## Finding a chosen elastic constant C33 in one of the crystals that contain cadmium

The task is to find a crystal with an elastic constant C33 of 233.9 GPa, within 7.0 GPa, among 15 crystals that contain cadmium. Calculations run one by one with SevenNet-0 in SevenNet. Known volumes per atom from earlier calculations, listed by candidate:

| candidate | structure | volume per atom (Å³) |
|---|---|---|
| Mg6CdSn | P4/mmm | 22.5 |
| ZnBe2Cd2Te5 | R3m | 29.1 |
| MgCdS2 | P-4m2 | 24.6 |
| MgCdSe2 | P-4m2 | 28.4 |
| Cd2SeS | R3m | 28.1 |
| Mg6CdO7 | I4/mmm | 10.4 |
| CdSnO3 | R32 | 13.5 |
| Cd2TeSe | P3m1 | 33.1 |
| CdSiCS | P3m1 | 16.0 |
| CdSiP2 | I-42d | 21.7 |
| Mg4CdS5 | R3m | 23.7 |
| In2Cd3O6 | R3m | 15.6 |
| Ba3Cd3SiGe2 | R32 | 31.4 |
| YInCd2O5 | P6_3/mmc | 15.7 |
| MgZnCd2Se4 | R3m | 27.6 |

Known trend for crystals that contain cadmium: as volume per atom rises, elastic constant C33 mostly falls. The choice of candidates follows this. Starting candidate: In2Cd3O6, with 158.9 GPa. The result is below the target. Mg6CdO7 has a smaller volume per atom (10.4 Å³) and is tried next. It gives 234.3 GPa. This is the crystal that was looked for. The search ends here.